**Density of CaO (rock salt) as a function of pressure**

We want the pressure that brings the density of CaO (rock salt) to 3.626 g/cm³. A deviation of up to 0.020 g/cm³ is accepted. The runs use PBEsol, in VASP. The available settings are 0, 4, 8, 12 and 16 GPa. No others can be run.

We start at 0 GPa. The result is 3.419 g/cm³. So far the value is too low. Since pressure raises the density, the search moves to 8 GPa. The result is 3.632 g/cm³. This meets the target of 3.626 g/cm³. We stop here. Between the runs, interpolation gives about 7.77 GPa for exactly 3.626 g/cm³.